## Search over the share of Sc replaced by Al for a specified transverse speed of sound in Sc2O3 (R-3c)

The aim here is to find the share of Sc replaced by Al at which Sc2O3 (R-3c) has a transverse speed of sound of 4.613 km/s, within 0.070 km/s, using PBEsol calculations in the unnamed code. Calculations can be carried out only at 0, 25, 50, 75 and 100 %, so any answer is restricted to these settings.

Starting at 75 % gives a value of 5.476 km/s. The result exceeds the target. To establish the direction, a further run is made at 25 %, returning 4.799 km/s. A linear estimate from the last two results puts the target at roughly 11 %, so the next run is at 0 %. It gives 4.617 km/s. This meets the target of 4.613 km/s within the tolerance, which concludes the search.